The task is to find, among 11 crystals that contain indium, a crystal with a density of states near the Fermi level of 0.383 states/eV per atom, within 0.010 states/eV per atom. Candidates are calculated one at a time with LDA in CP2K.

Previously calculated values of mean nearest-neighbour distance are as follows.

| candidate | structure | mean nearest-neighbour distance (Å) |
|---|---|---|
| AlIn2AsN2 | P3m1 | 2.11 |
| InBAsP | P3m1 | 2.13 |
| In5As4N | R3m | 2.47 |
| GaInSb2 | C222 | 2.86 |
| AlInPI | P4mm | 2.74 |
| InAg | P-3m1 | 2.85 |
| In2BiSb | P4mm | 3.01 |
| Ga3In2Sb5 | R3m | 2.67 |
| ZrIn | P4/nmm | 2.95 |
| In3BN4 | P-43m | 1.82 |
| InAg3 | P-3m1 | 2.86 |

Earlier results for crystals that contain indium show that a larger mean nearest-neighbour distance mostly comes with a higher density of states near the Fermi level. This trend guides the choice of candidates.

For AlInPI, the first candidate, the density of states near the Fermi level comes out as 0.329 states/eV per atom.

The result is too low. The next candidate, InAg, has a larger mean nearest-neighbour distance (2.85 Å) and gives 0.333 states/eV per atom.

Too low. Moving to a larger mean nearest-neighbour distance, the next candidate is ZrIn (2.95 Å), with a result of 1.189 states/eV per atom.

Since the value exceeds the target, a crystal with a smaller mean nearest-neighbour distance is chosen next. This is GaInSb2, at 2.86 Å, which gives 0.377 states/eV per atom.

This matches the target within the tolerance, so this crystal is the one sought.